The electronic permittivity of crystals that contain aluminium and the search for a target value

Which of 11 crystals that contain aluminium has an electronic permittivity of 4.8, within 0.2? This is found by calculations with PBEsol in Quantum ESPRESSO, one candidate at a time. Earlier calculations give the following values of band gap for the candidates.

```
candidate  structure  band gap (eV)
LaAlO3        I4/mcm            3.5
AlInCdSe4        I-4            1.4
CsAlF4        P4/mmm            7.1
RbAlF4        P4/mbm            7.0
KAlSiO4         P6_3            4.6
ScAl2InN4        I-4            2.5
Al4As3P           Cm            1.6
KAlTe2        I4/mcm            1.6
YAl2GaN4       P-42m            1.8
KAlF4         P4/mbm            7.0
AlBO3           R-3c            5.8
```

Earlier results are available for crystals that contain aluminium. They show that those with a larger band gap mostly have a lower electronic permittivity, and the candidates are chosen accordingly.

The first candidate is ScAl2InN4. Its electronic permittivity comes out as 6.0. The result is too high. A larger band gap is therefore sought. LaAlO3 is chosen (3.5 eV), and it gives 4.8. This crystal is accordingly the one looked for, and no further crystals are examined.